The aim is to find the biaxial strain in the (0001) plane at which the volume per atom of Ga4C3 (R-3m) equals 11.76 Å³, within a tolerance of 0.03 Å³. The calculations use HISS in the unnamed plane-wave code. The set of settings at which calculations were possible is limited to -1.6, -0.8, 0, +0.8 and +1.6 %.

The starting point is 0 %, for which the calculation returns 12.07 Å³. Given that the present result is too high, and given that stretching a crystal usually gives it more volume, the appropriate next setting is -0.8 %. It gives 11.92 Å³. A straight line through the preceding two runs meets the target at approximately -1.65 %. Since -1.6 % is the nearest setting available, the calculation is made there, giving 11.77 Å³. This lies within the tolerance around the target of 11.76 Å³, and the search ends after three runs.

For reference, the table below lists every run discussed so far, arranged in the order of execution.

```
strain (%)  volume per atom (Å³)
0                          12.07
-0.8                       11.92
-1.6                       11.77
```